This section finds the pressure giving SrZrAl2O6 (R32) a density of 5.581 g/cm³, within 0.020 g/cm³, using PET-OMAD-S calculations in UPET. The permitted settings are 0, 4, 8 and 16 GPa. No other values can be requested.

A first calculation at 0 GPa gives 5.364 g/cm³. 4 GPa is chosen next. The value so far is too low, and pressure raises the density. The run with 4 GPa gives 5.479 g/cm³. Fitting a straight line to the last two results puts the target near 7.5 GPa. The run at 8 GPa, the closest available setting, gives 5.587 g/cm³. The result matches 5.581 g/cm³ within the tolerance. The search ends after three runs.